We searched 12 films that contain oxygen for an electron affinity of 4.00 eV (tolerance 0.07 eV), calculating one candidate after another with r2SCAN in VASP 6.6.1. Relaxation of the structures had been done with PBEsol ahead of these runs. Previous calculations provide the band gap for every candidate, listed below.

| candidate | crystal structure | film | band gap (eV) |
|---|---|---|---|
| MgZn3O4(010) | Cm | 4.9 Å | 2.323 |
| Ag8SeO3(111) | – | 11 Å, Se at the surface | 0.880 |
| Al2SiGeO7(010) | Cm | 3.9 Å | 1.784 |
| TaNbO5(010) | P2_1/m | 5.7 Å | 2.664 |
| HfSiO4(110) | I4_1/amd | 9.3 Å | 5.080 |
| Y3P3Se2O10(100) | – | 10 Å, Se at the surface | 2.266 |
| CoAgO2(11-20) | R-3m | 8.5 Å | 0.507 |
| Hf3S2O4(100) | – | 8 Å, S at the surface | 1.933 |
| TiO2(001) | P4_2/mnm | 7.4 Å | 1.927 |
| AgIO4(100) | I-42m | 7.8 Å | 0.496 |
| Y6Sc3Al3Se4O14(11-20) | – | 8 Å, Se at the surface | 2.927 |
| ZrTiO4(100) | Pmn2_1 | 3.9 Å | 4.726 |

Going by earlier results for films that contain oxygen, candidates with a larger band gap should mostly have a smaller electron affinity, so the choice is made on that basis. For Al2SiGeO7(010), the first candidate, the electron affinity is 4.22 eV. Too high. A larger band gap should help, so Y3P3Se2O10(100) (2.266 eV) comes next, giving 2.53 eV. A straight line through the last two results puts the target at a band gap of about 1.847 eV. Of those left, TiO2(001) comes nearest (1.927 eV), and it gives 4.02 eV. So this is the one, and the search is complete after three runs.